Dependence of the mean nearest-neighbour distance of La2Mn2Se2O3 (I4/mmm) on strain along [100] under uniaxial stress

This section determines, by PBEsol calculations in the unnamed plane-wave code, the strain along [100] under uniaxial stress for which the mean nearest-neighbour distance of La2Mn2Se2O3 (I4/mmm) is 2.3007 Å, within 0.0020 Å. Runs are restricted to the settings -3, -2, -1 and 0 %.

A first calculation at 0 % gives a value of 2.3320 Å. At this stage the result was too high. It is known that stretching a crystal usually moves its atoms apart. Accordingly, the search moved to −1 %, where the calculated value was 2.3215 Å. Drawing a straight line through the two latest results gives about −3.0 % for the target. The run is made at −3 %, the nearest available setting, and yields 2.3013 Å. As this is within the tolerance of the target value, no further runs were made. The search required three runs.